This entry determines, by calculations with SevenNet-0+D3(BJ) in SevenNet, the share of Se replaced by Te that brings the volume per atom of Bi2Sb2Se3S3 (Cm) to 26.5 Å³ within 0.1 Å³. Results can be obtained at 0, 33.3, 50, 83.3 and 100 % and at no other setting.

The initial run is made at 100 % and gives 28.1 Å³. At the extreme setting used first, the value was too high. This leaves only the settings on one side to be tried. The run at 83.3 % gives 27.5 Å³. Linear estimation from the last two runs suggests 55 %. Taking the nearest available setting, 50 %, one obtains 27.1 Å³. From the last two runs, a linear estimate puts the target at about 0 %. At 0 %, the nearest setting to this, the result is 25.9 Å³. A straight line through the last two runs reaches the target at about 25 %. The nearest available setting, 33.3 %, gives 26.4 Å³. This falls within the tolerance of the target, so the search ends.

The runs described above are listed below in the order in which they were carried out.

```
share replaced (%)	volume per atom (Å³)
100	28.1
83.3	27.5
50	27.1
0	25.9
33.3	26.4
```